## Worked example: the strain along [010] under uniaxial stress at which CoRu3 (Imm2) reaches a given Fermi velocity

Worked exercise: using PBE+rVV10L in VASP 6.6.1, determine the strain along [010] under uniaxial stress for which the Fermi velocity of CoRu3 (Imm2) equals 3.815 ×10⁵ m/s to within 0.008 ×10⁵ m/s. We are restricted to the settings -3, -1.5, 0, +1.5 and +3 %, since runs are possible at these and at no others.

The first run, at 0 %, gives 3.875 ×10⁵ m/s.

This is too high, and a single run cannot tell us which way to go, so a second run is made at -3 %. It gives 3.971 ×10⁵ m/s.

The straight line through the last pair of points crosses the target at about +1.9 %, so the next run is at +1.5 %, the nearest setting. It yields 3.836 ×10⁵ m/s.

Not far enough yet, although the direction is right. A run further on, at +3 %, returns 3.812 ×10⁵ m/s.

This lies within the tolerance, so we are finished after four runs.